# Searching crystals that contain fluorine for a chosen effective hole mass

In this example we search 14 crystals that contain fluorine for one with an effective hole mass of 0.81 mₑ, within 0.10 mₑ. Each candidate's effective hole mass is calculated in turn with PBEsol in GPAW 26.7.0. Earlier calculations give the minimum direct gap for every candidate, as shown here.

| candidate | structure | minimum direct gap (eV) |
|---|---|---|
| Rb2CdPbF6 | P4/mmm | 3.33 |
| SrF2 | Pnma | 7.15 |
| CsKH2F4 | I422 | 6.50 |
| SrCdBiF | P4/nmm | 0.44 |
| Tl3SeO4F | I4/mcm | 2.67 |
| La2Lu2N3F3 | Pm | 1.97 |
| BaCdAsF | P4/nmm | 0.91 |
| CsIF2 | R-3m | 2.69 |
| Cs2SnPbF6 | P4/mmm | 1.74 |
| Mg2Zn2OF6 | Pmmn | 3.69 |
| CsGeI2F | P4/mmm | 0.51 |
| SrAgTeF | P4/nmm | 1.32 |
| Na2YTe2F | Cmmm | 1.23 |
| K2MgCl2F2 | I4/mmm | 5.28 |

Among crystals that contain fluorine, a larger minimum direct gap has mostly gone with a larger effective hole mass in earlier results, and this helps us decide what to try next.

We start with Mg2Zn2OF6, whose effective hole mass comes out as 2.71 mₑ.

The result is above the target, so the next candidate should have a smaller minimum direct gap. We choose SrCdBiF, with 0.44 eV, and get 0.35 mₑ.

The last two results define a straight line that reaches the target at a minimum direct gap of about 1.07 eV. Na2YTe2F, with 1.23 eV, is the closest of the remaining crystals, and it gives 0.64 mₑ.

If we draw a straight line through the last two results, the target falls at a minimum direct gap of roughly 1.69 eV. The closest remaining candidate is Cs2SnPbF6 (1.74 eV), which gives 0.26 mₑ.

This time the rule of thumb fails: Cs2SnPbF6 is further from the target than before. So minimum direct gap is not all that counts, and we keep going. Since the value is too low, we look for a larger minimum direct gap. Tl3SeO4F has 2.67 eV, and its result is 0.83 mₑ.

The result is near enough to 0.81 mₑ, and this crystal is the one we wanted.